The share of K replaced by Cs required for a chosen electronic permittivity in KCl (rock salt)

We wish to determine the share of K replaced by Cs for which KCl (rock salt) has an electronic permittivity of 2.32, allowing a tolerance of 0.01. Each trial is a calculation with PBE, carried out in VASP. The search is restricted to the settings at which runs can be performed, namely 0, 25, 50, 75 and 100 %.

The first run, at 25 %, gives 2.30. Because the value is too low and its dependence on the setting is not yet known, a second run follows at 50 %. It gives 2.32. This value is close enough to 2.32, and the search is complete after two runs.